The task is to find the biaxial strain in the (001) plane at which Sn2SeS3 (Imm2) has a volume per atom of 23.66 Å³. A deviation of 0.03 Å³ is allowed. Each run uses PBEsol in GPAW. The runs are limited to -0.75, 0, +0.75 and +1.5 %.

We begin with 0 %. This gives 23.87 Å³. Our value is too high. It is known that stretching a crystal usually gives it more volume. This points to −0.75 % as the next setting. With −0.75 %, the value is 23.66 Å³. The tolerance is met. The search took two runs in total.